Which of 10 crystals of space group P4/nmm that contain cobalt has a net spin moment per atom of 1.98 μB, within 0.03 μB? We answer this by calculating candidates one by one with PBEsol in GPAW 26.7.0. The table below lists the volume per atom of each candidate, taken from earlier calculations.

```
candidate	volume per atom (Å³)
Co2As	11.843
LaCoAsO	16.752
AlCo	12.188
CoPdGe	13.286
FeCo	10.920
FeCoPtMo	13.002
CoAg	13.652
CoRu	11.927
TiCo	13.041
BaCoPF	17.854
```

The choice is guided by a trend seen in earlier results for crystals of space group P4/nmm that contain cobalt: a larger volume per atom mostly comes with a smaller net spin moment per atom.

We begin with FeCoPtMo, which gives 0.92 μB. Since the result is too low, we move to FeCo, whose volume per atom of 10.920 Å³ is smaller. Its result is 1.98 μB. The result agrees with 1.98 μB within the tolerance, so this is the crystal that was sought.